**Biaxial strain in the (0001) plane required for a target strain normal to the plane in MoP (WC type)**

The task is to find the biaxial strain in the (0001) plane at which the strain normal to the plane of MoP (WC type) reaches -1.1 %, within 0.2 %. This is determined by calculations with SevenNet-0 in SevenNet. Settings other than -2, -1, +1 and +2 % cannot be run.

Run 1 at +2 % gives -1.9 %. The current result is too low. Since a crystal that is stretched in a plane usually gets thinner across it, the next run uses -1 %, on the side this indicates. It gives 1.1 %. The linear estimate is +1.2 %. The next run is therefore at +1 %, and it gives -1.0 %. This meets the target of -1.1 % within the tolerance, and the search stops here.

The runs described above are listed below in the order in which they were performed.

```
strain (%),normal strain (%)
2,-1.9
-1,1.1
1,-1.0
```